My goal was a uniaxial stress of 0.6 GPa for CaF2 (fluorite), within 0.1 GPa, by adjusting the strain along [001] under uniaxial stress. I did the calculations in GPAW 26.7.0 at the PBE level. Runs are possible only at -1, -0.5, +0.5 and +1 %.

The first calculation was at −0.5 %. It came out at −0.7 GPa.
The last result was too low, and since more stretching needs more tensile stress, +0.5 % was the sensible next setting. That run gave 0.7 GPa.
Close enough to the target, so I stopped here.
From an interpolation between the runs, I'd put the point of exactly 0.6 GPa at roughly +0.429 %.